Which of 8 titanium vacancies has a defect formation energy of 14.15 eV, within 0.10 eV? To answer this, candidates are calculated one after another using PET-OMat-S in UPET 0.3.1.

The candidates and their outward shift of the neighbours, as obtained in earlier calculations, are tabulated below.

| candidate | crystal structure | defect | mean outward shift of neighbours (Å) |
|---|---|---|---|
| TiCoNiSi6 | P3m1 | Ti vacancy, cell of 35 atoms | −0.07 |
| TiAl5CoMo | P4/mmm | Ti vacancy, cell of 31 atoms | −0.05 |
| Ti3CN2 | C2/m | Ti vacancy (site 2 of 4), cell of 35 atoms | 0.06 |
| Hf3Ti4TaSi8 | Pm | Ti vacancy (site 3 of 4), cell of 31 atoms | −0.03 |
| TiVBe4 | F-43m | Ti vacancy, cell of 23 atoms | 0.00 |
| TiSe2 | – | Ti vacancy, sheet, cell of 35 atoms | 0.04 |
| TiSi | Cmmm | Ti vacancy, +0.8% biaxial strain in the (010) plane, cell of 31 atoms | −0.07 |
| Sr2TiO4 | Fmmm | Ti vacancy, −2% biaxial strain in the (110) plane, cell of 34 atoms | 0.12 |

The choice is guided by earlier results for titanium vacancies, in which a larger outward shift of the neighbours usually accompanies a higher defect formation energy.

The search starts with the Ti vacancy in TiCoNiSi6, which gives 2.89 eV.

With the value below the target, a candidate with a larger outward shift of the neighbours is needed, and the Ti vacancy in Sr2TiO4 (0.12 Å) gives 14.21 eV.

This meets the target of 14.15 eV to within tolerance, and the search among the crystals ends.